This section finds the biaxial strain in the (100) plane giving Ti2CN (P4/mmm) a Fermi velocity of 5.916 ×10⁵ m/s, within 0.008 ×10⁵ m/s, using PBE calculations in GPAW. Calculations are available only at 0, +0.5, +1 and +1.5 %.

Starting value: 5.932 ×10⁵ m/s at 0 %. Result of the first run, at an extreme setting: too high. Settings on one side are therefore excluded, and +1 % is run next. It gives 5.855 ×10⁵ m/s. Since the target is bracketed by 0 % and +1 %, +0.5 % is tried next. It gives 5.894 ×10⁵ m/s. Between 0 % and +0.5 %, which are neighbours in the set of settings, the result crosses 5.916 ×10⁵ m/s without coming within the tolerance. Closest: 0 %, 5.932 ×10⁵ m/s. Estimated position of 5.916 ×10⁵ m/s by linear interpolation: about +0.21 %.